Crystals of space group Cm screened by band gap

Which of 10 crystals of space group Cm has a band gap of 0.67 eV, within 0.06 eV? The band gap is calculated with r2SCAN+rVV10 in VASP 6.6.1, one candidate at a time. The crystal structures were relaxed beforehand with PBEsol.

For each candidate, the mean atomic mass is already available:

\begin{tabular}{lr}
\hline
candidate & mean atomic mass (u) \\
\hline
Al2In3N5 & 46.8 \\
Ga3InAs4 & 78.0 \\
SiGe & 50.4 \\
In5BiSb4 & 127.0 \\
Ta3Si3C5 & 62.5 \\
Tl5BiSb4 & 171.8 \\
Cd5HgSe3S3 & 91.3 \\
Sc2AlInN4 & 36.0 \\
Sc4AlGaIn2N8 & 38.6 \\
Ga5BiSb4 & 104.5 \\
\hline
\end{tabular}

For crystals of space group Cm, earlier results show that the band gap is mostly smaller where the mean atomic mass is higher. This helps in choosing which candidate to try. The first candidate is In5BiSb4. Its band gap comes out as 0.00 eV. That is too low, so the next candidate has a lower mean atomic mass: Ga3InAs4, with 78.0 u. It gives 0.39 eV. A straight line through the last two results puts the target at a mean atomic mass of about 42.8 u. Of the remaining candidates, Al2In3N5 comes nearest, with 46.8 u, and gives 1.08 eV. The last two results, on a straight line, point to a mean atomic mass of about 65.3 u. Among those left, Ta3Si3C5 is closest with 62.5 u. Its result is 0.00 eV. By a linear estimate from the last two results, the target lies near a mean atomic mass of 52.8 u. The closest candidate left is SiGe (50.4 u). It gives 0.64 eV. This crystal is the one that was looked for, and the search ends after five runs.